Finding the biaxial strain in the (0001) plane that gives NiCl2 (R-3m) a chosen band gap

Using PBE+D3(BJ) in VASP, we search for the biaxial strain in the (0001) plane at which the band gap of NiCl2 (R-3m) comes to 0.93 eV, allowing a deviation of 0.01 eV. We can run the calculation only at -3, -2, -1 and 0 %.

We begin at -3 % and obtain 0.90 eV.

An extreme setting starts the search, and its result falls short of the target. This leaves candidates on one side only. Among them, -2 % comes next and gives 0.95 eV.

The search ends without a setting inside the tolerance. The results for -3 % and -2 %, which are adjacent, bracket the target 0.93 eV. Of these, -2 % comes closest and gives 0.95 eV. Interpolating linearly between them yields about -2.4 % for the target.